A crystal with a set electron affinity, sought among films with (100) faces that contain oxygen

Target: an electron affinity of 1.9 eV, within 0.1 eV, among 8 films with (100) faces that contain oxygen. Each candidate is calculated in turn with rSCAN in VASP. Structures were relaxed beforehand with PBEsol, not with the method used here. Earlier calculations give the following values of band gap for the candidates.

| candidate | crystal structure | film | band gap (eV) |
|---|---|---|---|
| SnO2(100) | P4_2/mnm | 11.9 Å | 1.93 |
| HfTiO4(100) | C2/m | 15.1 Å | 2.55 |
| Ga2O3(100) | – | 12 Å, Ga at the surface | 2.87 |
| ZrO2(100) | P4_2/nmc | 9.0 Å | 3.49 |
| YNbO4(100) | P2_1 | 5.1 Å | 3.11 |
| TaNO(100) | C2/m | 12.4 Å | 2.61 |
| ZrSi3O8(100) | Cmmm | 9.1 Å | 2.50 |
| Ga3InO6(100) | – | 12 Å, In at the surface | 2.70 |

Earlier results for films with (100) faces that contain oxygen show that those with a larger band gap mostly have a smaller electron affinity. This was used to guide the choice.

A first calculation, for TaNO(100), gives 4.6 eV.

Since the last value exceeds the target, a candidate with a larger band gap is chosen. ZrO2(100) (3.49 eV) gives 1.9 eV.

This crystal matches the target, so the search is stopped. Total: two runs.